# How the biaxial strain in the (001) plane controls the minimum direct gap of Na3ClO (Pm-3m)

Using r2SCAN in VASP 6.6.1, we look for the biaxial strain in the (001) plane that brings the minimum direct gap of Na3ClO (Pm-3m) to 2.624 eV, within 0.005 eV. We're limited here, because the only settings available for a run are 0, +0.5, +1 and +1.5 %.

First we try 0 %. That gives 2.724 eV.

The first run lay at the limit of the available settings, and its value is too high. Of the settings left, +1 % is taken next. The result is 2.655 eV.

Drawing a straight line through the last two points puts the target near +1.45 %, so we go to +1.5 %, the closest available setting, and get 2.621 eV.

That is close enough, and with three runs made the search is finished.